I want the formation energy of YSc3In2N6 (C2/m) to come to −0.980 eV/atom, within 0.002 eV/atom, and I search for the share of N replaced by P that achieves this with LDA calculations in SIESTA. You can choose among 0, 33.3, 50, 83.3 and 100 %, since these are the settings at which runs can be done.

Starting at 83.3 %, I obtain −0.984 eV/atom. I am below the target and do not yet know in which direction to go. At 100 % I get −0.979 eV/atom. This is within the tolerance of the target, so I stop here after two runs. Between the runs, an interpolation puts the exact value of −0.980 eV/atom at about 96.7 %.